**The volume per atom of AlGa5N6 (Cm) as a function of biaxial strain in the (001) plane**

This brief looks for the biaxial strain in the (001) plane at which AlGa5N6 (Cm) has a volume per atom of 11.35 Å³, to within 0.04 Å³. The calculations use PBE and are run with the unnamed plane-wave code. For reference, the available settings are -2.4, -1.2, 0, +1.2 and +2.4 %, and no others.

The search starts at 0 %, with a result of 11.57 Å³. A value that is too high calls for a change of setting, and stretching a crystal usually gives it more volume. The next choice is -2.4 %, with a result of 11.14 Å³. The last two points define a straight line that meets the target at about -1.2 %. At -1.2 %, the closest available setting, the value is 11.36 Å³. This lies within the tolerance, so the search ends after three runs.

For reference, the runs above are collected below in the order they were made.

```
strain (%),volume per atom (Å³)
0,11.57
-2.4,11.14
-1.2,11.36
```